Calculations with PBEsol in Quantum ESPRESSO determine which biaxial strain in the (0001) plane brings the Debye temperature of ZnSiN2 (R3m) to 678.8 K, within 0.7 K. For this search, runs are limited to -4.5, -3, -1.5 and 0 %.

Run 1 is made at 0 %. Result: 666.2 K.

Because the starting setting lies at the edge of the range and its result is too low, the remaining settings all lie on one side. Of these, −1.5 % is run next and yields 672.6 K.

By a linear estimate through the last two points, the target lies at about −3.0 %. The next run uses −3 % and yields 677.5 K.

The previous step went the right way but fell short. At −4.5 %, further along, the result is 680.8 K.

No available setting meets the target. The neighbouring settings −4.5 % and −3 % give results on either side of 678.8 K, both outside the tolerance. Closest is −3 %, with 677.5 K. Linear interpolation between the two places the target at about −3.6 %.